## Looking through crystals of three elements for a target minimum direct gap

Which of 11 crystals of three elements has a minimum direct gap of 0.50 eV, within 0.10 eV? We calculate the minimum direct gap with r2SCAN+D3(BJ) in the unnamed code, one candidate at a time. The volume per atom of each candidate is known from earlier calculations and is listed below.

| candidate | structure | volume per atom (Å³) |
|---|---|---|
| CeSO | half-Heusler | 18.540 |
| Al2SbP | R3m | 24.401 |
| ZrTiO4 | Pmma | 12.778 |
| BiTeF | P6_3mc | 27.001 |
| MoSiSn | P3_212 | 16.172 |
| SiGeO4 | Cmmm | 8.467 |
| TiGeTe6 | C2/m | 29.642 |
| InCuO2 | P6_3/mmc | 13.534 |
| Zn3CdSe4 | P-43m | 23.774 |
| RbTaO3 | cubic perovskite | 13.024 |
| H2Se6C7 | P-1 | 17.215 |

The choice of candidate is guided by earlier results for crystals of three elements, in which a larger volume per atom mostly came with a smaller minimum direct gap. For ZrTiO4, the first candidate, the calculated minimum direct gap is 2.63 eV. Since the result is above the target, we look for a larger volume per atom. Al2SbP, at 24.401 Å³, gives 0.93 eV. The linear estimate from the last two results is a volume per atom of about 27.341 Å³. The closest remaining candidate is BiTeF, with 27.001 Å³, and it yields 1.68 eV. The result for BiTeF moved away from the target, against the rule of thumb. So the volume per atom is not all that counts. The search goes on. Since the result is above the target, we look for a larger volume per atom. TiGeTe6, at 29.642 Å³, gives 0.51 eV. Since this is close enough to 0.50 eV, we have found the crystal and stop here after four runs.